Target density for AlGaIn8As10 (Cm): search over strain along [010] under uniaxial stress

At which strain along [010] under uniaxial stress does the density of AlGaIn8As10 (Cm) come to 5.396 g/cm³, within 0.005 g/cm³? Calculations with PBEsol in VASP are used to answer this. Calculations are available only at the following settings: -2, -1, 0, +1 and +2 %.

The first run, at 0 %, gives 5.409 g/cm³. It is known that stretching a crystal usually lowers its density. As the value was too high, the search moved to +1 %, and the result was 5.386 g/cm³. Neither 0 % nor +1 % gives a result within the tolerance of the target value, although the target of 5.396 g/cm³ lies between their results and no setting lies between them. The best available result is 5.386 g/cm³, at +1 %. By linear interpolation, the target would be reached near +0.6 %.